We look for the biaxial strain in the (0001) plane that gives ZrVS4 (P-3m1) a volume per atom of 19.35 Å³, within 0.02 Å³, using PBE+D3(BJ) calculations in the unnamed code. The available runs cover -0.5, 0, +0.5 and +1 % and nothing in between.

A first run at -0.5 % returns 18.88 Å³. The value so far is too low. Since stretching a crystal usually gives it more volume, the next setting to try is +0.5 %, which gives 19.19 Å³. Drawing a straight line through the last two points puts the target near +1.02 %. The closest setting we can use is +1 %, and it yields 19.34 Å³. The value meets the target of 19.35 Å³ within the tolerance. The search is complete after three runs.